**Screening crystals of space group P4/mmm for a chosen maximum zone-centre phonon frequency without LO shift**

The task is to find which of 10 crystals of space group P4/mmm has a maximum zone-centre phonon frequency without LO shift of 707 cm⁻¹, within 10 cm⁻¹. The maximum zone-centre phonon frequency without LO shift is calculated for one candidate at a time, with HSE06 in the unnamed plane-wave code. The following table gives the volume per atom of each candidate. The values come from earlier calculations.

```json
[
  {"candidate": "CuPd2Sn", "volume per atom (Å³)": 15.540},
  {"candidate": "GaAu5P", "volume per atom (Å³)": 17.842},
  {"candidate": "Al3NiAg2", "volume per atom (Å³)": 14.819},
  {"candidate": "BaNaTi2O6", "volume per atom (Å³)": 12.037},
  {"candidate": "InMo3", "volume per atom (Å³)": 16.871},
  {"candidate": "AlRu3W2", "volume per atom (Å³)": 14.076},
  {"candidate": "GaRh5P", "volume per atom (Å³)": 13.746},
  {"candidate": "Ta5Mo3", "volume per atom (Å³)": 16.948},
  {"candidate": "Al3Cu2Ru", "volume per atom (Å³)": 13.245},
  {"candidate": "Y3Zn2Ag", "volume per atom (Å³)": 23.430}
]
```

For crystals of space group P4/mmm, earlier results link volume per atom and maximum zone-centre phonon frequency without LO shift. A higher value of one mostly comes with a lower value of the other. The choice of candidates follows this.

The search starts with AlRu3W2. The result is 340 cm⁻¹.

The value is below the target. The next candidate should have a smaller volume per atom. BaNaTi2O6 has 12.037 Å³, and it gives 711 cm⁻¹.

The result matches the target of 707 cm⁻¹ within the tolerance. The search ends with this crystal.